Which of these 10 films that contain hafnium reaches a density of states near the Fermi level of 0.80 states/eV per atom, within 0.02 states/eV per atom? We find out by running PBEsol in the unnamed code on one candidate after another. We start from known values. Earlier calculations give the following mean nearest-neighbour distances:

```
candidate           crystal structure                     film  mean nearest-neighbour distance (Å)
Hf2AsP(11-20)                P6_3/mmc                    5.5 Å                                 2.49
ZrHf4C5(110)                     C2/m                   12.3 Å                                 2.20
HfTaNbC3(010)                    Imm2                    9.0 Å                                 2.16
Hf3Si2(101)                    P4/mbm                    8.0 Å                                 2.60
HfVSe4(001)                    P2_1/c                    8.9 Å                                 2.42
Hf3P2(010)                       Pnma                    7.1 Å                                 2.57
Zr3Hf4NbSi8(001)                    –  12 Å, Nb at the surface                                 2.54
ZrHf2MoPb2(001)                  Immm                   22.7 Å                                 2.92
HfNbCN(11-20)                     R3m                    6.3 Å                                 2.11
Hf2Ti3W5C10(11-20)                  –   8 Å, Hf at the surface                                 2.09
```

The choice is guided by earlier results for films that contain hafnium, in which those with a larger mean nearest-neighbour distance mostly have a higher density of states near the Fermi level.

Starting with Zr3Hf4NbSi8(001), we get 0.51 states/eV per atom. Too low, so we move to a larger mean nearest-neighbour distance and try Hf3Si2(101) (2.60 Å), which gives 0.81 states/eV per atom. That matches 0.80 states/eV per atom within the tolerance, so this crystal is our answer.